Using r2SCAN in VASP, we seek the biaxial strain in the (0001) plane for which the density of ZrHf (WC type) comes to 9.76 g/cm³, allowing a tolerance of 0.04 g/cm³. Only the settings -3, -1.5, 0, +1.5 and +3 % were available for the calculations, and any answer must be drawn from them.

We begin at +3 %, which yields 9.41 g/cm³.

The value so far was too low. Because stretching a crystal usually lowers its density, the next run used 0 %, which gave 9.79 g/cm³.

The value is therefore acceptable, and the search concludes after two runs in total.

An interpolation between the runs places an exact value of 9.76 g/cm³ at roughly +0.24 %.